Finding the pressure at which TaB2 (P6/mmm) reaches a chosen density

At what pressure does the density of TaB2 (P6/mmm) come to 12.214 g/cm³, within 0.010 g/cm³? Calculations with PBE in VASP 6.6.1 will settle this. We should keep in mind that runs can only be made at the following settings: 0, 2, 4 and 6 GPa.

The first run, at 0 GPa, gives 12.140 g/cm³. The value so far is too low. Since pressure raises the density, the next setting should lie on the side this indicates, and so we take 2 GPa, which gives 12.219 g/cm³. With this the target of 12.214 g/cm³ is reached within the tolerance, and the search ends after two runs. For exactly 12.214 g/cm³, interpolation between the runs gives a setting of about 1.87 GPa.